We seek, among 11 crystals of three elements, a crystal whose transverse speed of sound is 5.7 km/s to within 0.1 km/s. Each candidate is calculated in turn using PET-OMat-S in UPET 0.3.1. From earlier calculations, the candidates have the following volume per atom:

| candidate | volume per atom (Å³) |
|---|---|
| MnCoSb (I-4m2) | 16.38 |
| Ti4CN3 (C2/m) | 9.76 |
| CoNiPt2 (Cm) | 13.39 |
| Zr3Te2Se (Cmcm) | 22.87 |
| NiRhRu (I4mm) | 12.95 |
| Fe5GeB2 (I4/mcm) | 10.12 |
| SrPH (R3m) | 21.04 |
| Zn5Se2S3 (I-4m2) | 21.52 |
| Cr4AlN3 (P6_3/mmc) | 10.04 |
| Al5Sb3As2 (R3m) | 27.48 |
| YMgGe (P6_3/mmc) | 21.82 |

Among crystals of three elements, a larger volume per atom mostly goes with a lower transverse speed of sound, according to earlier results. The search uses this rule. We begin with MnCoSb and obtain 2.3 km/s. This is too low, so a crystal with a smaller volume per atom is tried next: Ti4CN3, whose volume per atom is 9.76 Å³. It gives 5.7 km/s. Since this agrees with the target 5.7 km/s, the crystal sought has been found.